For Ta2NbN3 (P-6), the task is to locate the biaxial strain in the (10-10) plane that gives a density of 11.92 g/cm³, with a tolerance of 0.01 g/cm³. The runs are done with SevenNet-l3i5 in SevenNet 0.13.0. The calculations can only be run at the following settings: -2.25, -1.5, -0.75 and 0 %.

The search begins at 0 %, where the value is 11.74 g/cm³. Our current result is too low. We know from physics that stretching a crystal usually lowers its density. This points to -0.75 % as the next setting, and the calculation gives 11.83 g/cm³.

From a straight line through the two latest points, the target should lie near -1.50 %. The closest setting available, -1.5 %, yields 11.92 g/cm³. With this value inside the tolerance, the search is complete after three runs.